This search targets a formation energy of -0.126 eV/atom (within 0.020 eV/atom) among 10 crystals that contain gallium. I calculate candidates one by one with PET-OMAD-S in UPET. The mean nearest-neighbour distance of each candidate is known from earlier calculations and is listed in the table below.

| candidate | mean nearest-neighbour distance (Å) |
|---|---|
| AlGa2Sb3 (P3m1) | 2.649 |
| Ga2PN (R3m) | 2.062 |
| AlGa5PN5 (P3m1) | 1.965 |
| GaPb (R-3m) | 3.189 |
| Ga5In3Sb8 (Pm) | 2.678 |
| AlGaIn3Sb5 (Cm) | 2.707 |
| GaSi (CsCl type) | 2.761 |
| Ga3As2P (Pmn2_1) | 2.397 |
| Ga6SbAs3P2 (Cm) | 2.408 |
| GaInN2 (P3m1) | 1.996 |

Earlier results for crystals that contain gallium show that those with a larger mean nearest-neighbour distance mostly have a higher formation energy. I use this trend to guide the choice of the next candidate.

The first candidate is Ga2PN, for which I obtain -0.253 eV/atom. With the result below the target, I move to Ga3As2P, whose mean nearest-neighbour distance of 2.397 Å is larger. The calculation gives -0.338 eV/atom. The result for Ga3As2P moved away from the target, against the rule of thumb, so the mean nearest-neighbour distance is not all that matters. Since the value is too low, the next candidate should have a larger mean nearest-neighbour distance. I take GaSi (2.761 Å), which yields 0.311 eV/atom. A linear estimate from the last two points gives a mean nearest-neighbour distance of about 2.516 Å. I therefore calculate Ga6SbAs3P2, with 2.408 Å the closest remaining, and get -0.290 eV/atom. Following a straight line through the last two results, the target should lie near a mean nearest-neighbour distance of 2.504 Å. The closest remaining candidate, AlGa2Sb3 at 2.649 Å, gives -0.118 eV/atom. The calculation for AlGa2Sb3 gives -0.118 eV/atom and thus meets the target. In total, I needed five runs.